Crystals that contain titanium screened for a wanted density

We searched 13 crystals that contain titanium for one with a density of 5.67 g/cm³, within 0.09 g/cm³. Each candidate was calculated in turn with rigid-ion Morse in LAMMPS. The table lists the mean atomic mass of each candidate, which was already known.

```
candidate    structure  mean atomic mass (u)
TiSi2SnO8         Immm                    29
SrCaTi2O6       P4/mmm                    32
Sr2TiSnO6       P4/mcc                    44
TiSn3O8           C222                    44
BaTiAl2O6          R32                    34
TiGe4SnO12          C2                    36
TiSi2SnO8         Pmmm                    29
Ba4TiSnO8         C2/m                    60
Ba4Zr3TiO12      Im-3m                    53
Ti3SnO8           Cmmm                    33
TiSiO4            Cmcm                    23
Sr3Zr2TiO9        Cmmm                    42
TiSiO4           I-4m2                    23
```

We guided the choice by a trend seen in earlier results for crystals that contain titanium. Those with a higher mean atomic mass mostly show a higher density. The first calculation, for Ti3SnO8, gives 4.99 g/cm³. The result falls short of the target. Sr3Zr2TiO9, with its higher mean atomic mass of 42 u, gives 5.18 g/cm³. The value is too low. The next candidate, Sr2TiSnO6, has a higher mean atomic mass of 44 u and gives 5.70 g/cm³. The result is within the tolerance, so the search ends with this crystal after three runs.